**Strain along [001] under uniaxial stress and the volume per atom of Li2MgZrO4 (I-4m2)**

We seek the strain along [001] under uniaxial stress at which Li2MgZrO4 (I-4m2) has a volume per atom of 9.90 Å³, within 0.01 Å³. The answer comes from PBEsol calculations in the unnamed plane-wave code. Only the settings -0.8, 0, +0.8 and +1.6 % are available for runs.

A first run at 0 % gives 9.86 Å³. A value that is too low calls for a change of setting. Since stretching a crystal usually gives it more volume, the change went toward +0.8 %. This gave 9.91 Å³.

The value falls within the tolerance. The search took two runs in all. Between the runs, the value should equal 9.90 Å³ at about +0.640 %.